It was to be found which of 9 films with (11-20) faces reaches an electron affinity of 3.7 eV, within 0.1 eV. For this, the candidates were calculated one at a time with r2SCAN, using GPAW. Structural relaxation had been carried out beforehand with PBE. Listed below is the band gap of each candidate, taken from earlier calculations.

```
candidate       crystal structure              film  band gap (eV)
GaAs(11-20)              wurtzite            10.1 Å           1.49
GaInAs2(11-20)               P3m1             6.3 Å           1.12
AlN(11-20)               wurtzite             9.4 Å           3.53
SiGe3(11-20)                 P3m1  12.0 Å, H-capped           1.13
LiBC(11-20)              P6_3/mmc             6.9 Å           1.31
LiCuCl2(11-20)               P3m1             7.8 Å           2.76
B2PN(11-20)                   R3m             8.7 Å           0.56
AlGaAsN(11-20)               P3m1             3.6 Å           2.62
AlP(11-20)               wurtzite            15.5 Å           2.24
```

The candidates were chosen with the help of earlier results for films with (11-20) faces, in which a larger band gap mostly goes together with a smaller electron affinity. For GaAs(11-20), the first candidate, the electron affinity came out as 3.9 eV. Too high a result was obtained, and the next candidate, AlGaAsN(11-20), was picked for its larger band gap of 2.62 eV. Its result is 3.1 eV. Too low a result was obtained, and the next candidate, AlP(11-20), was picked for its smaller band gap of 2.24 eV. Its result is 3.7 eV. The target of 3.7 eV is met within the tolerance, so this crystal is the one that was sought.